Calculations with PBEsol in VASP are used to find the biaxial strain in the (100) plane for which Ba3TiSn2O9 (P4/mmm) attains a minimum direct gap of 1.52 eV, to within 0.03 eV. The settings considered here are restricted to -1.6, -0.8, 0, +0.8 and +1.6 %.

Starting at 0 %, the calculation gives 1.77 eV.

The result exceeds the target. A second run, at -1.6 %, is needed to establish the direction, and it gives 2.03 eV.

A straight line through the last two runs reaches the target at about +1.54 %. The nearest available setting, +1.6 %, gives 1.51 eV.

The target is thus reached within the tolerance, and the search was completed after three runs.